# Finding the biaxial strain in the (0001) plane that gave SiGe5 (P-3m1) a set volume per atom

The question was at which biaxial strain in the (0001) plane the volume per atom of SiGe5 (P-3m1) came to 21.465 Å³, within 0.050 Å³. This was answered by Tersoff calculations in LAMMPS. We could run the calculations at -3, -2, -1 and 0 %, and at no other settings.

The series began at 0 %, with a result of 22.163 Å³. So far the result was too high. It is known that stretching a crystal usually gives it more volume. On that basis -1 % was chosen next. It gave 21.812 Å³. Fitting a straight line to the last two runs gave about -2.0 %. The closest setting on hand, -2 %, was run next and gave 21.470 Å³. The result lay within the tolerance, so the search stopped there.